### Locating a target gap between filled and empty levels within a set of platinum-doped crystals

Among 12 platinum-doped crystals, we searched for one with a gap between filled and empty levels of 3.120 eV, within 0.200 eV, calculating one candidate at a time with the unnamed code at the HSE06 level.

Earlier calculations provide the change in volume per atom for every candidate, as summarized below.

```
candidate  crystal structure                      defect  change in volume (%)
BaSi2                   Pnma  Pt-doped, cell of 24 atoms                 -0.54
MgO                rock salt  Pt-doped, cell of 54 atoms                  1.48
SiO2                P4_2/mnm  Pt-doped, cell of 48 atoms                  2.41
Si2N2O                Cmc2_1  Pt-doped, cell of 40 atoms                  0.88
Nb2O5                   C2/c  Pt-doped, cell of 28 atoms                 -0.83
LiNb3O8                 Cmcm  Pt-doped, cell of 48 atoms                 -0.30
ZnS                 wurtzite  Pt-doped, cell of 36 atoms                  0.23
BaNiO3                P6_3mc  Pt-doped, cell of 30 atoms                  2.87
ZnSe                wurtzite  Pt-doped, cell of 36 atoms                  0.16
AuPO4                   C2/c  Pt-doped, cell of 36 atoms                  0.27
Ge3N4                 P6_3/m  Pt-doped, cell of 28 atoms                 -0.23
ZrO2                P4_2/nmc  Pt-doped, cell of 48 atoms                  1.72
```

The choice among the candidates is guided by earlier results for platinum-doped crystals, in which a larger change in volume per atom mostly came with a larger gap between filled and empty levels.

We began with Pt-doped Si2N2O, whose gap between filled and empty levels comes out as 2.021 eV. Since the result falls short of the target, we moved to a larger change in volume per atom and calculated Pt-doped ZrO2 (1.72 %), obtaining 4.099 eV. A linear estimate from the last two results places the target near a change in volume per atom of 1.32 %. The closest remaining candidate is Pt-doped MgO, with 1.48 %. It gives 3.049 eV. This matches the target of 3.120 eV within the tolerance, so this crystal is the one in question.